Crystals of space group P-3m1 screened by maximum atomic spin moment

The aim was to find which of 16 crystals of space group P-3m1 had a maximum atomic spin moment of 3.44 μB, within 0.10 μB. The maximum atomic spin moment was calculated for one candidate at a time with PBEsol in VASP 6.6.1. Values of the mean nearest-neighbour distance were available from earlier calculations for all candidates. They are collected in the table below.

```
candidate   mean nearest-neighbour distance (Å)
NiPt                                     2.5096
GaNi9Ge2                                 2.4877
Co2Pd                                    2.4571
FeNi4Pd                                  2.4705
CoCuPd                                   2.5494
Ce2O3                                    2.3567
Fe8Ni3Pt                                 2.4933
SrEuAg2As2                               2.8130
MnFeTe2                                  2.6173
YbMn2Sb2                                 2.7004
TiV2Fe3                                  2.4462
TiCrWN3                                  2.0703
Nd2TeO2                                  2.4869
NiAg                                     2.5370
Mn3Zn2Au                                 2.5928
FeCoPd                                   2.5202
```

Candidates were chosen using a trend seen in earlier results for crystals of space group P-3m1, where a larger mean nearest-neighbour distance mostly came with a larger maximum atomic spin moment.

1. First, Co2Pd was calculated, giving 1.75 μB.
2. Since the value was too low, MnFeTe2 was calculated next, as its mean nearest-neighbour distance of 2.6173 Å was larger. The result was 3.42 μB.

This was the crystal that had been looked for, and the search ended after two runs.